### Searching crystals with the Heusler structure for a given volume per atom

This entry searches 9 crystals with the Heusler structure for one with a volume per atom of 11.2 Å³, within 1.0 Å³. Each candidate is calculated in turn with PBE in VASP.

The mean atomic mass of each candidate is already known and listed below.

| candidate | mean atomic mass (u) |
|---|---|
| AlFe2W | 80.63 |
| Ba2NdIn | 133.43 |
| CoAg2Sb | 99.11 |
| FeCo2Ge | 61.59 |
| CrCo2Si | 49.49 |
| LiZn2Au | 83.67 |
| Sr2LuIn | 116.26 |
| Zn2FeSi | 53.67 |
| MnGaPt2 | 128.71 |

As a guide, earlier results show that crystals with the Heusler structure with a higher mean atomic mass mostly have a larger volume per atom.

The first candidate is CoAg2Sb, and its volume per atom comes out as 18.1 Å³. To bring the value down, a crystal with a lower mean atomic mass is needed. AlFe2W, with a mean atomic mass of 80.63 u, gives 12.5 Å³. Too high. Moving to a lower mean atomic mass, the next choice is FeCo2Ge (61.59 u), which yields 11.8 Å³. This is the crystal that was being looked for, so the search ends here.